### Setting biaxial strain in the (0001) plane so that SiC (P6_3mc) has the wanted volume per atom

The aim is to find the biaxial strain in the (0001) plane at which SiC (P6_3mc) has a volume per atom of 10.17 Å³, to within 0.03 Å³. The runs use PBEsol in VASP 6.6.1. Only the settings -1, 0, +1 and +2 % are available, so the search is limited to these values.

We start at 0 % and get 10.35 Å³.
Our value is too high, and stretching a crystal usually gives it more volume. The search therefore moves to -1 %, where we get 10.17 Å³.
That is within the tolerance, and the search ends after two runs.